The target is a density of 8.14 g/cm³ for Hg7Te5SeS (Cm). A deviation of up to 0.01 g/cm³ is acceptable. We change the biaxial strain in the (001) plane and calculate with LDA in VASP. Only the following settings can be chosen for a run: -0.75, 0, +0.75 and +1.5 %.

First we try −0.75 %. We obtain 8.20 g/cm³. The current value is too high. Here the physics helps, since stretching a crystal usually lowers its density. The next setting is therefore +0.75 %. It gives 8.07 g/cm³.

Let us use a straight line through the last two results. It suggests about −0.06 %. The closest setting we can run is 0 %. The result there is 8.14 g/cm³. We have hit the target within the tolerance. The search is over.

Let us gather all the runs in one place. The table below shows them in the order they were made.

```
strain (%)  density (g/cm³)
−0.75                  8.20
0.75                   8.07
0                      8.14
```